In this exercise, the biaxial strain in the (0001) plane is varied until the volume per atom of W2C (P-31m) lies within 0.01 Å³ of 12.29 Å³. The volume per atom is calculated with optB86b-vdW in VASP. Runs can only be set up at the following settings: -2.25, -1.5, -0.75 and 0 %.

At 0 %, the first run gives 12.53 Å³. So far the result is too high, and it is known that stretching a crystal usually gives it more volume. The search therefore continues with -1.5 % and obtains 12.35 Å³. The last two runs, joined by a straight line, point to about -2.00 %. At -2.25 %, the nearest setting available, the result is 12.29 Å³. Since this is within the tolerance, no further runs are needed. In total the search took three runs.